At which biaxial strain in the (001) plane does the c-axis lattice thermal conductivity at 300 K of Cu2ZnSnSe4 (I-4) reach 7.83 W/(m K), within 0.03 W/(m K)? I answer this question with PBEsol calculations in the unnamed plane-wave code. For this question, I am limited to -2, -1, 0, +1 and +2 %.

My first run is at 0 %. The result is 7.48 W/(m K). Since the result lies below the target and one run says nothing about the direction, I add a run at +2 %, which gives 6.48 W/(m K). The linear estimate from the last two runs puts the target at about -0.7 %. The nearest setting I can use is -1 %, and there I get 7.74 W/(m K). Going in the same direction, I try -2 % next, since the last step did not go far enough. It gives 7.82 W/(m K). This is within the tolerance, so the search ends here.